To find the biaxial strain in its plane at which GeSnSe2 (single layer) had a minimum direct gap of 1.18 eV, within 0.01 eV, a series of revTPSS calculations was run in VASP. Before these calculations, the structures had been relaxed using PBEsol. Only the settings 0, +1, +2 and +4 % were available for the runs.

Starting at 0 %, the first result was 1.04 eV.

Since the first run was at the limit of the range and gave too low a value, every remaining candidate lay on one side of it. The following run used +1 % and returned 1.11 eV.

A straight line through the last two runs reached the target at about +2.0 %. The nearest available setting was +2 %, which gave 1.18 eV.

The search was therefore finished, having reached 1.18 eV within the tolerance.